Calculations with SevenNet-l3i5 in SevenNet are carried out at several settings of share of Sn replaced by Zr in order to determine where the formation energy of GeSn3O8 (P2/m) reaches -2.46 eV/atom, within 0.06 eV/atom. Runs can be carried out at 0, 33.3, 66.7 and 100 % only.

The first run, at 100 %, gives -2.83 eV/atom. At the extreme setting used first, the computed value is too low. The remaining settings lie on a single side, and 66.7 % is taken next. It gives -2.42 eV/atom. This result is within the tolerance, and the search ends after two runs. The setting at which the value would equal -2.46 eV/atom exactly is, by interpolation, about 69.9 %.